## Choice of biaxial strain in the (001) plane for a target band gap of InBi3Se3S3 (R3m)

Runs with PBE+D3(BJ) in VASP 6.6.1 determine at which biaxial strain in the (001) plane the band gap of InBi3Se3S3 (R3m) comes to 0.615 eV, within 0.010 eV. Only the settings -2, -1, 0, +1 and +2 % are accessible to the calculations.

Starting at +2 %, the result is 0.333 eV. With the value of the first run too low at the extreme setting, the search can proceed in one direction only. It continues with 0 %, giving 0.459 eV. The last two runs, joined by a straight line, point to about -2.5 %. The nearest setting, -2 %, gives 0.611 eV. The result is within tolerance, which ends the search after three runs.

All runs described above, in the order performed:

```
strain (%),band gap (eV)
2,0.333
0,0.459
-2,0.611
```